# Selection from crystals that contain nitrogen by minimum direct gap

To identify which of 11 crystals that contain nitrogen reaches a minimum direct gap of 5.55 eV within 0.20 eV, the minimum direct gap is calculated candidate by candidate with HSE06+D3(BJ)-ATM as implemented in the unnamed plane-wave code. The calculations were carried out on structures that had already been relaxed with PBEsol. Known values of the mean atomic mass for the candidates are collected in the following table.

```
candidate  structure  mean atomic mass (u)
SiGeN2O           Cc                    29
ZrSiN2O           Cc                    33
Sc2InN3        P-3m1                    41
Sc5AlN6        P-6m2                    28
Sc4AlInN6         Pm                    34
Y2Sc5GaN8     P4/mmm                    37
GaIn3N4          R3m                    59
Ga2InN3        I-4m2                    49
AlN         wurtzite                    20
Ge2SnN4           Cc                    46
TiSiN2O           Cc                    24
```

Among crystals that contain nitrogen, a higher mean atomic mass has been found in earlier results to go mostly with a smaller minimum direct gap, and the selection was guided accordingly.

The first crystal examined is Ga2InN3, and its minimum direct gap is 1.82 eV.

The value is too low, and TiSiN2O, having a lower mean atomic mass of 24 u, is therefore examined. It gives 3.81 eV.

The result lies below the target. Accordingly, AlN, whose mean atomic mass of 20 u is lower, is calculated next and gives 5.54 eV.

The target of 5.55 eV is reached within the tolerance, and the search was completed after three runs with this crystal.